Using the unnamed code at the r2SCAN level, we search for the strain along [11-20] under uniaxial stress at which CaCdGeP2 (P6_3mc) attains a uniaxial stress of −0.77 GPa, to within 0.20 GPa. The settings considered here are limited to -2, -1, +1 and +2 %.

An initial run at +1 % yields 0.83 GPa.
The result to date is too high. It is established that more stretching needs more tensile stress, so the search continues with −2 %, for which a value of −1.79 GPa is obtained.
A linear estimate based on the last two runs places the target near −0.8 %. The closest setting available is −1 %, which yields −0.87 GPa.
Agreement with −0.77 GPa is thus achieved within the tolerance, concluding the search after three runs.